## Search over biaxial strain in the (001) plane for a chosen mean nearest-neighbour distance of AlPS4 (P-42c)

At which biaxial strain in the (001) plane does the mean nearest-neighbour distance of AlPS4 (P-42c) come to 2.1081 Å, within 0.0004 Å? Calculations with PBE+D3(BJ) in VASP answer this. At present, the runs are limited to 0, +0.8, +1.6 and +2.4 %.

The search opens with a run at 0 %, which gives 2.0994 Å. It is known that stretching a crystal usually moves its atoms apart. With the current value too low, the next setting is +0.8 %, and it gives 2.1023 Å.

By a linear estimate from the last two runs, the target lies at about +2.40 %. Running at +2.4 %, the nearest available setting, gives 2.1080 Å. Since this lies within the tolerance of the target, no further runs are needed.